We look for the crystal among 10 crystals that contain zinc whose band gap is 1.821 eV, within 0.070 eV, and calculate the band gap of one candidate at a time with LDA in FLEUR. The crystal structures rest on a relaxation with PBE, carried out before the present calculations.

The table below lists the mean atomic mass of each candidate, which is already known.

```
candidate,mean atomic mass (u)
Zn5HgTe4Se2 (P3m1),99.65
MgZnO2 (P-4m2),30.42
Mg3ZnO4 (Cmmm),25.29
Li2Zn2AsP (R3m),41.76
Zn2Cu (cubic Laves),64.77
ZnS (zinc blende),48.72
ZnHgSeS (R3m),94.25
Nb3ZnNi (I4mm),80.56
MgZnSn2O6 (R3),42.31
ZnTe (wurtzite),96.49
```

For crystals that contain zinc, earlier results link a higher mean atomic mass to a smaller band gap in most cases, and the search relies on this link.

For the first candidate, Zn5HgTe4Se2, the calculation gives 0.000 eV.

That is too low, so the next candidate has a lower mean atomic mass: ZnS, at 48.72 u. It gives 1.785 eV.

With this result, the search has found the crystal it looks for.